## Selecting from films with (110) faces by surface energy

Sought here is a crystal among 10 films with (110) faces with a surface energy of 0.6 J/m², within 0.1 J/m². Values come from PBE in GPAW 26.7.0, one candidate at a time.

Each candidate's mean nearest-neighbour distance, known from earlier calculations, is shown in the table.

```
candidate      crystal structure    film  mean nearest-neighbour distance (Å)
Al2O3(110)                  C2/m   5.7 Å                                1.784
SrS(110)               rock salt   8.5 Å                                2.894
LaB5P(110)                  P4mm   5.9 Å                                1.847
In4Au(110)                  Ccce  11.4 Å                                2.844
GaIr(110)              CsCl type  10.8 Å                                2.588
WSiGe(110)                  I4mm   6.9 Å                                2.553
LuPtBi(110)         half-Heusler   7.1 Å                                2.828
RbKAu2(110)              Heusler   8.7 Å                                3.503
Si(110)                 I4_1/amd   6.8 Å                                2.443
In2Ge2O7(110)               C2/m   5.3 Å                                1.852
```

For films with (110) faces, a larger mean nearest-neighbour distance has mostly gone with a lower surface energy in earlier results. The choice is guided by that.

Starting with Si(110) gives 1.1 J/m².

Since the result exceeds the target, SrS(110) follows, with a larger mean nearest-neighbour distance of 2.894 Å, and yields 0.8 J/m².

Too high. Turning to a larger mean nearest-neighbour distance, the next candidate is RbKAu2(110) (3.503 Å), which gives 0.2 J/m².

Outcome: no crystal found. The results and the guiding rule point to a mean nearest-neighbour distance between 2.894 Å and 3.503 Å for the wanted crystal, with 0.6 J/m² as the aim, yet no untried candidate lies in that interval. Runs made: three runs. Closest result: 0.8 J/m², for SrS(110).